This section describes a search for the share of Zr replaced by Hf that brings the band gap of BaZrS3 (Pnma) to 1.490 eV, within a tolerance of 0.010 eV. All runs used r2SCAN in GPAW 26.7.0. Only the settings 0, 25, 50, 75 and 100 % are accessible in these calculations.

The first run, at 0 %, gives 1.356 eV.
Because the first run was made at an extreme setting and its value came out too low, the search can move in one direction only. With 25 %, the result is 1.392 eV.
Fitting a straight line to the last two points gives an estimate of about 93 %. The next run is at the nearest available setting, 100 %, and gives 1.556 eV.
The linear estimate based on the last two runs is about 70 %. At 75 %, the nearest setting available, the result is 1.486 eV.
This is within the tolerance, so the search is complete.